A screen of crystals that contain lanthanum for a chosen formation energy

Using PBEsol in VASP 6.6.1, the formation energy was computed candidate by candidate to find, among 12 crystals that contain lanthanum, one at −0.5742 eV/atom within 0.1000 eV/atom.

For each candidate, the volume per atom had been obtained in earlier calculations. These values are shown below.

| candidate | volume per atom (Å³) |
|---|---|
| LaNiSb (half-Heusler) | 23.14 |
| NaLaZr2O6 (Imm2) | 13.36 |
| La4Pb3 (I-43d) | 33.24 |
| LaCoNi4 (Cmmm) | 13.72 |
| Ca2LaRuO6 (R-3) | 13.81 |
| La2NiRuO6 (P4/mmm) | 11.57 |
| La3AlO6 (P3m1) | 14.35 |
| RbLaSi4 (C222_1) | 23.16 |
| Ca2LaTaN4 (I-4m2) | 14.06 |
| La2MgHfO6 (R-3) | 12.82 |
| La2Si2O7 (Fd-3m) | 11.26 |
| NaLaMg4Bi4 (P2/m) | 30.07 |

The selection relied on a trend observed earlier for crystals that contain lanthanum: where the volume per atom was larger, the formation energy was mostly higher as well. We began with Ca2LaTaN4, which gave −1.2500 eV/atom. The result fell short of the target, so a candidate with a larger volume per atom was calculated next. For La3AlO6, with 14.35 Å³, the result was −3.1145 eV/atom. The calculation for La3AlO6 departed from the rule of thumb and moved the result away from the target, showing that more than the volume per atom mattered. We continued the search. Since the value fell short of the target, the next candidate was chosen with a larger volume per atom. The calculation for NaLaMg4Bi4 (30.07 Å³) yielded −0.4751 eV/atom. The search among crystals ended here, as this candidate matched the target within the tolerance.